For CsNa2BO3 (Pmmn), the thickness of a film with (100) faces is sought that brings the ionisation energy to 2.71 eV, within 0.07 eV, using PBE calculations in VASP. Calculations are available only at 5.9, 8.8, 11.7 and 14.7 Å.

The first run, at 14.7 Å, gives 4.10 eV. Starting from an end of the range gave a value that was too high. All remaining settings lie on one side, and 11.7 Å is next. The result is 3.98 eV. The direction was right, the step too small. At 8.8 Å, further along, the value is 3.96 eV. Right direction, not far enough. The run at 5.9 Å gives 2.74 eV. This matches the target within the tolerance. The search ends here, after four runs.